We searched for the strain along [1-100] under uniaxial stress that brought the mean nearest-neighbour distance of SrPtAs (P6_3/mmc) to 2.702 Å, within 0.003 Å, using r2SCAN calculations performed with the unnamed plane-wave code. The grid of settings comprised -3.6, -2.4, -1.2 and 0 % only.

The search began at 0 %, where the value was 2.754 Å.

The value obtained so far was too high. Since stretching a crystal usually moves its atoms apart, the next run used −1.2 %, which gave 2.737 Å.

The straight line through the previous two runs crossed the target at about −3.7 %. At −3.6 %, the setting nearest to this, the value was 2.703 Å.

This was within the tolerance, and the search ended.